Which of 10 crystals of space group P6_3/mmc has a mean nearest-neighbour distance of 2.1705 Å, to within 0.0700 Å? To answer this, the mean nearest-neighbour distance is calculated for one candidate at a time, with PBE in the unnamed plane-wave code. For each candidate we already know the mean atomic mass, as listed below.

| candidate | mean atomic mass (u) |
|---|---|
| Co3W | 90.2 |
| AlAgO2 | 41.7 |
| Cs2S | 99.3 |
| YCoO3 | 39.2 |
| Al3Ir | 68.3 |
| Ge | 72.6 |
| Cs2O | 93.9 |
| KBa3Ru2O9 | 53.1 |
| Cs2Te | 131.1 |
| Cs2Se | 114.9 |

For crystals of space group P6_3/mmc, previous results indicate that the mean nearest-neighbour distance is mostly larger where the mean atomic mass is higher. The search makes use of this when choosing the next crystal.

For the first candidate, Cs2Te, the mean nearest-neighbour distance comes out at 3.8873 Å.

The result is above the target. We therefore move to a lower mean atomic mass and take Al3Ir (68.3 u), which gives 2.6768 Å.

Assuming a straight line through the last two results gives an estimated mean atomic mass of 42.0 u. Of the candidates still open, AlAgO2, with 41.7 u, is closest. It gives 1.9860 Å.

From the last two results, a straight line suggests a mean atomic mass of about 48.8 u. The remaining candidate closest to this is KBa3Ru2O9 (53.1 u), giving 2.1427 Å.

This crystal is therefore the one we were looking for, and no further candidates need checking.